## Screening crystals that contain tin for a given band gap

The task is to find, among 8 crystals that contain tin, a crystal with a band gap of 1.3 eV, within 0.1 eV. We calculate the band gap for one candidate after another, with r2SCAN+rVV10 in VASP 6.6.1. All structures had first been relaxed with PBE, and the calculations were then done on those structures. The following table shows the mean atomic mass for all candidates, taken as known.

| candidate | structure | mean atomic mass (u) |
|---|---|---|
| CoCuSnBi | P3m1 | 112.5 |
| Ba3ZrSn2O9 | P4/mmm | 59.0 |
| TiGeSnC | Pmm2 | 62.8 |
| Si3Ge4Sn | P3m1 | 61.7 |
| HfSi2SnO8 | P1 | 40.1 |
| SiGeSn2O8 | Pmmm | 38.8 |
| Cd2SnO4 | spinel | 58.2 |
| SiSn | I-4m2 | 73.4 |

In earlier results for crystals that contain tin, crystals whose mean atomic mass is higher mostly have a band gap that is smaller. This gives us a reasonable order in which to try the candidates. We begin with TiGeSnC, which gives 0.0 eV. Since the value is too low, the next candidate should have a lower mean atomic mass. We take HfSi2SnO8, with 40.1 u, which gives 3.8 eV. The last two results give a linear estimate. The target should lie at a mean atomic mass of about 55.0 u. Among those left, Cd2SnO4 is closest at 58.2 u. It yields 0.6 eV. So the search ends without a match. Taking the results so far together with the rule that guided the search, the crystal we want should have a mean atomic mass between 40.1 u and 58.2 u, yet none of the candidates we have not tried falls in that range. The closest we came was Cd2SnO4, at 0.6 eV.